## Search among crystals that contain calcium for a given Young's modulus

A search is made among 12 crystals that contain calcium for a Young's modulus of 127 GPa, within 4 GPa. One candidate at a time is calculated, with PET-MAD-S 1.6+D3(BJ) in UPET. Earlier calculations give the following values of mean nearest-neighbour distance for the candidates.

| candidate | structure | mean nearest-neighbour distance (Å) |
|---|---|---|
| Ca2Mg4Bi3Sb | Cm | 2.9530 |
| CaCdI4 | P2/m | 3.0318 |
| Ca4CI4 | I4/mmm | 2.9252 |
| CaNb2O6 | C2/m | 1.9088 |
| SrCaSbI | P4/mmm | 3.1633 |
| Ca3MgCl8 | C2/m | 2.6061 |
| Ca4SeS3 | Pm-3m | 2.8645 |
| Ca2BrCl3 | P3m1 | 2.7677 |
| CaTiO3 | cubic perovskite | 2.0781 |
| CaHfS3 | R32 | 2.5824 |
| BaCaNCl | R3m | 2.6633 |
| CaMgZn4As4 | P2/m | 2.5615 |

Among crystals that contain calcium, a larger mean nearest-neighbour distance has mostly gone with a lower Young's modulus in earlier results. The choice is guided by this. For Ca4CI4, taken first, the Young's modulus is 57 GPa. To bring the result up, CaMgZn4As4 is calculated next, with a smaller mean nearest-neighbour distance of 2.5615 Å. It gives 84 GPa. A linear estimate from the last two results places the target near a mean nearest-neighbour distance of 1.9823 Å. The closest remaining candidate, CaNb2O6 at 1.9088 Å, gives 125 GPa. With this, a crystal matching the target of 127 GPa is identified. The search ends here.